Objective: identify which of 10 crystals that contain germanium has a band gap of 2.267 eV, within 0.100 eV. The band gap is calculated for one candidate at a time with optB86b-vdW in VASP 6.6.1. Structural relaxation was performed separately, with LDA.

For guidance, the previously known mean atomic mass of each candidate is listed.

| candidate | structure | mean atomic mass (u) |
|---|---|---|
| Ge3N4 | Fd-3m | 39.13 |
| GeO2 | P2_13 | 34.88 |
| Os4Si3Ge | R3 | 114.73 |
| SiGe2SnO8 | Cmm2 | 35.00 |
| Ru4Si3Ge | R3 | 70.15 |
| HfSiGe2O8 | Cmm2 | 39.99 |
| Si3Ge3Sn2C2 | R3m | 56.36 |
| Si14GeSn | P-42m | 36.53 |
| Si2GeN4 | Pm | 26.40 |
| Si7Ge3 | Cm | 41.45 |

The choice is guided by earlier results for crystals that contain germanium: in these, the band gap is mostly smaller where the mean atomic mass is higher.

1. The first candidate is Si3Ge3Sn2C2. Its band gap is 0.000 eV.
2. Since the value falls short of the target, the search moves to a lower mean atomic mass. Si2GeN4, at 26.40 u, gives 3.875 eV.
3. A straight line through the last two results puts the target at a mean atomic mass of about 38.83 u. Of the remaining candidates, Ge3N4 (39.13 u) comes nearest. It gives 2.264 eV.

The search is complete: the crystal sought has been identified after three runs.